## Tuning the mean nearest-neighbour distance of Zr3Ag4Ge2 (P-62m) through the biaxial strain in the (0001) plane

Our question concerns Zr3Ag4Ge2 (P-62m): what biaxial strain in the (0001) plane brings its mean nearest-neighbour distance to 2.678 Å, give or take 0.002 Å? To find out, we run PBE calculations in GPAW. Keep in mind that runs are available only at -3, -2, -1 and 0 %, so the answer has to be one of these values.

As a starting point we take 0 %, and the result is 2.718 Å. Since the value is too high and stretching a crystal usually moves its atoms apart, there is no need to test settings on the other side. The next run, at -1 %, produces 2.706 Å.

If we draw a straight line through the two most recent results, it meets the target near -3.3 %. We therefore run at -3 %, the closest setting we can use, and get 2.677 Å. The result is within the accepted tolerance, so we can stop.